Using PET-OMat-S in UPET, we search for the strain along [111] under uniaxial stress at which the mean nearest-neighbour distance of GaP (zinc blende) equals 2.372 Å to within 0.002 Å. The calculations, however, can be carried out only at -2, -1, 0, +1 and +2 %, so any answer has to come from among these settings.

Starting at 0 %, we obtain 2.384 Å. To correct a value that is too high, we use the fact that stretching a crystal usually moves its atoms apart. It points to -2 % as the next setting, for which we find 2.358 Å.

A straight line through the last two runs reaches the target at about -0.9 %. The nearest available setting is -1 %, which gives 2.371 Å. Since this is within the tolerance of the target, the search ends at this point.